Calculations with PET-OMat-S in UPET 0.3.1, one candidate at a time, are to find which of 12 crystals that contain caesium has a maximum zone-centre phonon frequency without LO shift of 304 cm⁻¹ within 30 cm⁻¹.

The following table gives, for each candidate, the mean nearest-neighbour distance obtained in earlier calculations.

| candidate | mean nearest-neighbour distance (Å) |
|---|---|
| Cs2MnFeS4 (Imm2) | 2.509 |
| Cs2MoBr3Cl3 (R3m) | 2.772 |
| CsYZr2O6 (P4/mmm) | 2.229 |
| Cs3KAg2Sb2 (Pm) | 3.287 |
| CsAu2I3 (Cmcm) | 3.025 |
| CsVCuN2 (P-4m2) | 2.219 |
| Cs2Pb2BrCl5 (Cmmm) | 3.062 |
| CsFeNiAs2 (I-4m2) | 2.598 |
| Cs4NbBiCl12 (R-3m) | 2.775 |
| Cs4AgRhC4 (P-3m1) | 2.267 |
| CsSrH3 (cubic perovskite) | 2.646 |
| CsYSn2O6 (P4/mmm) | 2.217 |

In crystals that contain caesium, as earlier results show, the maximum zone-centre phonon frequency without LO shift mostly falls as the mean nearest-neighbour distance rises, being lower where the mean nearest-neighbour distance is larger, and the choice follows this.

1. First, Cs2MnFeS4 is calculated, giving 408 cm⁻¹.
2. Since the result lies above the target, the next candidate should have a larger mean nearest-neighbour distance. The choice is CsFeNiAs2 (2.598 Å), giving 285 cm⁻¹.

The crystal sought is thus found, its value meeting the target of 304 cm⁻¹ within the tolerance.